Finding a crystal with a set band gap among crystals of space group P3m1 that contain hydrogen

Which of these 8 crystals of space group P3m1 that contain hydrogen has a band gap of 1.434 eV, to within 0.040 eV? We work through them one at a time with GLLB-SC in GPAW. The atomic positions and cell shapes used here were obtained earlier with PBEsol. For every candidate we already know the mean atomic mass. It is listed below.

```
candidate  mean atomic mass (u)
SrGaGeH                      58
BaTlSiH                      93
CaGaSnH                      57
SrAlGeH                      47
CaAlSiH                      24
SrAlSiH                      36
BaGaGeH                      70
BaAlSiH                      48
```

Among crystals of space group P3m1 that contain hydrogen, a higher mean atomic mass mostly goes with a smaller band gap, according to earlier results. This tells us where to look first.

We begin with BaGaGeH and obtain 0.653 eV. That is too low, so next we take a crystal with a lower mean atomic mass: SrAlSiH, whose mean atomic mass is 36 u. It gives 1.453 eV. The result lies within the tolerance, so this crystal is the one we wanted.